Calculations with PBE+D3(BJ) in the unnamed code are made for one candidate at a time to find which of 14 crystals that contain phosphorus has a density of 8.953 g/cm³ to within 0.200 g/cm³. The known mean atomic mass of each candidate is listed below.

| candidate | structure | mean atomic mass (u) |
|---|---|---|
| GaP | wurtzite | 50.35 |
| PCS4 | P6/mmm | 28.54 |
| CdSiP2 | I-42d | 50.61 |
| LiP2 | Cmce | 22.96 |
| PCS4 | F-43m | 28.54 |
| BP | P-6m2 | 20.89 |
| MoP | WC type | 63.46 |
| NaP2 | P-1 | 28.31 |
| PN | Pmmm | 22.49 |
| LaPd3P | I-43m | 97.83 |
| PF2 | P6/mmm | 22.99 |
| BaMgPF | P4/nmm | 52.90 |
| KP2 | CdI2 type | 33.68 |
| P2Se2O | P4mm | 47.18 |

Guiding rule, from earlier results for crystals that contain phosphorus: the mean atomic mass and the density mostly rise together, so a higher mean atomic mass points to a higher density.

First candidate: PF2. Calculated density: 3.385 g/cm³. Since the result is below target, LaPd3P is chosen for its higher mean atomic mass of 97.83 u. It gives 8.939 g/cm³. This crystal meets the target, and no further candidates need to be checked.